Tuning the volume per atom of Si2GeSnO8 (Pm) through the biaxial strain in the (100) plane

The aim of this part of the work was to locate the biaxial strain in the (100) plane for which the volume per atom of Si2GeSnO8 (Pm) equals 9.137 Å³ within a tolerance of 0.010 Å³. The calculations were carried out with r2SCAN in VASP. Since runs are possible only at -2.25, -1.5, -0.75 and 0 %, the answer is restricted to these values.

An initial calculation at 0 % yields 9.209 Å³. It is known that stretching a crystal usually gives it more volume. As the current result was too high, this pointed to -1.5 % as the next setting, and the run there gave 9.077 Å³.

A straight line through the last two results reaches the target at about -0.82 %. The nearest available setting is -0.75 %, which gives 9.143 Å³. The result is thus within the tolerance, and the search concluded after three runs in total.